## Finding the thickness of a film with (11-20) faces that gives NaS (P6_3/mmc) a wanted mean nearest-neighbour distance

The task: find the thickness of a film with (11-20) faces at which NaS (P6_3/mmc) has a mean nearest-neighbour distance of 2.47 Å, to within 0.01 Å. Each run is a PBEsol calculation in GPAW 26.7.0. Only the settings 4.5, 6.7, 8.9 and 11.2 Å are available for runs.

The search begins at 4.5 Å, which gives 2.42 Å. The first result, taken at an end of the range, was too low. That leaves settings on one side only, so we go on with 8.9 Å, which yields 2.45 Å. Right direction, but not far enough. The next run, at 11.2 Å, gives 2.47 Å. The result is within the tolerance, so no more runs are needed. The search took three runs.